This search looks for the strain along [0001] under uniaxial stress that brings the band gap of Al2GaInN4 (P3m1) to 2.647 eV, with a tolerance of 0.020 eV, using PBE0@PBE calculations run in GPAW 26.7.0. Before these calculations, all structures were relaxed with PBE. Only the settings 0, +1, +2 and +3 % were available for the runs.

A first calculation at 0 % gives a value of 2.971 eV. Since the value from the first run is too high and that run already used the end of the range, every remaining candidate lies on one side. The next candidate, +2 %, gives 2.766 eV. Based on a linear estimate through the last two runs, the target should lie at about +3.2 %. At +3 %, the nearest available setting, the result is 2.649 eV. The result is close enough to the target of 2.647 eV, and the search stops after three runs.